## The density of MoTeSe (P-3m1) and the biaxial strain in the (0001) plane needed to hit the target

The question was what biaxial strain in the (0001) plane brings the density of MoTeSe (P-3m1) to 8.24 g/cm³, give or take 0.02 g/cm³. I searched for the answer with LDA in GPAW 26.7.0. Runs are possible only at -3.6, -2.4, -1.2 and 0 %.

At 0 %, the first result was 7.80 g/cm³. The value so far was too low. Since stretching a crystal usually lowers its density, I knew which side to go to, and the next run at -2.4 % gave 8.08 g/cm³. From a linear estimate based on the last two results, the target should lie near -3.8 %. I ran the closest available setting, -3.6 %, and got 8.23 g/cm³. So -3.6 % is the answer, with 8.23 g/cm³. I needed three runs to get there.